At what pressure does the lattice parameter a of Cu2PF (R-3m) come to 2.98 Å (within 0.01 Å)? To find out, we ran PBEsol calculations in VASP. Only a fixed set of settings is available for runs, namely 0, 2, 4 and 6 GPa.

The first result, at 4 GPa, is 2.95 Å. So far the result is too low. The physics helps here: pressure usually shortens the lattice parameters. Following that, we go to 0 GPa, which gives 3.02 Å. Drawing a straight line through the last two results puts the target near 2.3 GPa. We run the closest setting, 2 GPa, and get 2.98 Å. That lands within the tolerance, so we are done after three runs.

All runs mentioned so far are listed below in the order they were carried out.

```
pressure (GPa)  a (Å)
4                2.95
0                3.02
2                2.98
```